For BaZr2PbO6 (I4mm), the question is at which biaxial strain in the (001) plane the strain normal to the plane reaches 1.558 %, within 0.100 %. Calculations with PBEsol in VASP 6.6.1 answer it one run at a time. It helps to keep in mind that the calculations cover just -1.6, -0.8, +0.8 and +1.6 %, and nothing beyond these settings.

At +0.8 %, the starting point, the result is -0.561 %.

It is known that a crystal that is stretched in a plane usually gets thinner across it. Because the result obtained so far is too low, the next run uses -0.8 %, and it yields 0.703 %.

Following a straight line through the latest two runs leads to roughly -1.88 %. At -1.6 %, the closest setting, the value is 1.579 %.

This result is within the tolerance, which brings the search to an end.